## Finding a crystal with a chosen defect formation energy among point defects in crystals that contain oxygen

Which of 11 point defects in crystals that contain oxygen has a defect formation energy of 7.72 eV, within 0.30 eV? The defect formation energy is calculated with r2SCAN in VASP 6.6.1, one candidate at a time.

From earlier calculations, the candidates have the following values of outward shift of the neighbours.

| candidate | crystal structure | defect | mean outward shift of neighbours (Å) |
|---|---|---|---|
| MgCr2O4 | I4_1/amd | O vacancy, cell of 27 atoms | -0.037 |
| MnRh2O4 | spinel | Mn vacancy, cell of 27 atoms | 0.148 |
| SiGeN2O | Cc | Si-on-Ge antisite, cell of 30 atoms | -0.100 |
| Ag5HgSbO6 | P-31c | Ag vacancy (3-fold site), cell of 25 atoms | -0.003 |
| NaMgBO3 | C2/c | Mg-on-Na antisite, cell of 36 atoms | -0.064 |
| Al2O3 | R-3c | Al vacancy, cell of 39 atoms | 0.158 |
| Al2GaInO6 | R3 | Ga-on-Al antisite (site 2 of 2), cell of 40 atoms | 0.054 |
| In2O3 | R3m | O vacancy (site 3 of 3), cell of 34 atoms | 0.119 |
| Ba2TiNbO6 | P4/mmm | O vacancy (next to 2 Ti), cell of 29 atoms | 0.131 |
| NaTi2BiO6 | R3 | Bi-on-Na antisite, cell of 40 atoms | -0.058 |
| RhO2 | P4_2/mnm | O vacancy, cell of 23 atoms | -0.056 |

Earlier results for point defects in crystals that contain oxygen show that those with a larger outward shift of the neighbours mostly have a higher defect formation energy. This guides the choice of candidates. Starting with the Si-on-Ge antisite in SiGeN2O, the result is -2.90 eV. As the value is below the target, the Al vacancy in Al2O3 is tried next, having a larger outward shift of the neighbours (0.158 Å). It yields 12.85 eV. The last two results, joined by a straight line, point to an outward shift of the neighbours near 0.074 Å. The closest remaining candidate, the Ga-on-Al antisite in Al2GaInO6 (0.054 Å), gives 3.06 eV. From a straight line through the last two points, an outward shift of the neighbours of about 0.104 Å is expected to meet the target. The O vacancy in In2O3 comes closest at 0.119 Å and gives 3.97 eV. This is too low, so a crystal with a larger outward shift of the neighbours is taken next: the Mn vacancy in MnRh2O4, whose outward shift of the neighbours is 0.148 Å. It gives 4.02 eV. The search ends here without a match. On the results so far and the rule guiding the search, the sought crystal should have an outward shift of the neighbours between 0.148 Å and 0.158 Å, but none of the untried candidates falls in that range. The nearest result was that of the Mn vacancy in MnRh2O4, at 4.02 eV.